A target band gap among crystals of three elements

Which of 11 crystals of three elements has a band gap of 2.7 eV, within 0.1 eV? The band gap is calculated with PBE0 in VASP for one candidate at a time. Before these calculations, the structures were relaxed with another method, PBEsol. Already known for each candidate is the mean atomic mass, given in the following table.

```
candidate         mean atomic mass (u)
Hf2N2O (I4/mmm)                   80.2
Ga4InP5 (R3m)                     54.9
Ga2AsP (P3m1)                     61.3
In5CuSe8 (P-42m)                  90.7
HgPbTe2 (P6_3mc)                 165.7
TaNbO5 (Pmc2_1)                   50.6
GaInSb2 (P3m1)                   107.0
GaBAs2 (P-4m2)                    57.6
Sc3BiN4 (C2/m)                    50.0
VGaO4 (P-42_1m)                   30.8
ZnCdSe2 (P3m1)                    83.9
```

For crystals of three elements, earlier results indicate that the band gap is mostly smaller where the mean atomic mass is higher. The search uses this as a guide.

1. First comes Ga2AsP, with a band gap of 2.4 eV.
2. Next, because the value is too low, comes Sc3BiN4, whose mean atomic mass of 50.0 u is lower. Its result is 2.1 eV.
3. For Sc3BiN4, the result moved away from the target, against the rule of thumb, so the mean atomic mass is evidently not all that counts. The search goes on. Since the result is too low, the next candidate has a lower mean atomic mass. This is VGaO4, at 30.8 u, and it gives 2.7 eV.

The crystal thus meets the target within the tolerance, and the search ended.